Pressure and the mean nearest-neighbour distance of TiWO5 (Pm): locating a target value

The task is to find the pressure at which TiWO5 (Pm) has a mean nearest-neighbour distance of 1.8556 Å. A deviation of 0.0004 Å is allowed. Each run is a calculation with r2SCAN, done in VASP 6.6.1. The allowed settings are 0, 2.5, 5 and 7.5 GPa. We cannot run a calculation at any other setting.

Start with 0 GPa. The calculation returns 1.8573 Å. The value so far is too high. We know that pressure usually brings the atoms closer together. So the next setting is 5 GPa, on the side this points to. It gives 1.8524 Å.

The last two runs define a straight line. On it, the target lies at roughly 1.7 GPa. The closest setting we can use is 2.5 GPa, which gives 1.8553 Å. This meets the target of 1.8556 Å within the tolerance. The search took three runs.